The aim was to find the pressure at which CO2 (P3_221) attained a lattice parameter a of 3.996 Å within 0.004 Å. Calculations were performed with PBE in Quantum ESPRESSO 7.5. Only the settings 0, 2.5, 5, 7.5 and 10 GPa were available for the calculations.

At 0 GPa, the initial run resulted in 4.073 Å. The result was too high, so the next setting was taken on the side indicated by the relation that pressure usually shortens the lattice parameters. 2.5 GPa was then calculated, giving 4.052 Å. A linear estimate from the last two runs placed the target near 9.2 GPa. The run at 10 GPa, the closest available setting, yielded 3.995 Å. This value fell within the tolerance, so the search was concluded after three runs.